**Band gap among crystals that contain oxygen**

Search across 10 crystals that contain oxygen. Target band gap: 1.78 eV ± 0.20 eV. Each candidate is run with r2SCAN+D3(BJ) in VASP 6.6.1.

Earlier calculations supply mean nearest-neighbour distance for all candidates, listed below.

```json
[
  {"candidate": "CdSnO2", "structure": "P2_1/m", "mean nearest-neighbour distance (Å)": 2.1138},
  {"candidate": "Si2CO6", "structure": "C2", "mean nearest-neighbour distance (Å)": 1.4814},
  {"candidate": "H2SeO4", "structure": "P2_12_12_1", "mean nearest-neighbour distance (Å)": 1.2601},
  {"candidate": "GaInO3", "structure": "Cmc2_1", "mean nearest-neighbour distance (Å)": 1.9166},
  {"candidate": "Sr2PbO4", "structure": "Pbam", "mean nearest-neighbour distance (Å)": 2.2826},
  {"candidate": "Ag2O", "structure": "Pn-3m", "mean nearest-neighbour distance (Å)": 2.0474},
  {"candidate": "NaHf2HO5", "structure": "Cm", "mean nearest-neighbour distance (Å)": 1.7983},
  {"candidate": "Tl2O", "structure": "R-3m", "mean nearest-neighbour distance (Å)": 2.5324},
  {"candidate": "LiLa4AuO8", "structure": "Cmmm", "mean nearest-neighbour distance (Å)": 2.2257},
  {"candidate": "ZnAl2GeO6", "structure": "P-6m2", "mean nearest-neighbour distance (Å)": 1.8432}
]
```

The choice follows a trend seen before in crystals that contain oxygen. A larger mean nearest-neighbour distance there mostly means a smaller band gap.

1. Run 1, Si2CO6: 7.18 eV.
2. The result is above target, so Tl2O, with a larger mean nearest-neighbour distance of 2.5324 Å, is next. It gives 0.84 eV.
3. Line through the last two results: mean nearest-neighbour distance ≈ 2.3766 Å. Nearest candidate left is Sr2PbO4 at 2.2826 Å. It gives 1.85 eV.

This crystal meets the target within tolerance. The search stops here.